The mean nearest-neighbour distance of BaAlGe (P-6m2) should come to 2.887 Å, within 0.002 Å. The question is which biaxial strain in the (0001) plane achieves this, and PET-OMAD-S calculations in UPET settle it. The calculations could be run only at 0, +0.75, +1.5 and +2.25 %.

We start at 0 %. The result is 2.857 Å.

The result is too low. Basic physics says that stretching a crystal usually moves its atoms apart. This makes +1.5 % the sensible next setting. It returns 2.886 Å.

This result is close enough to the target of 2.887 Å. The search is over after two runs.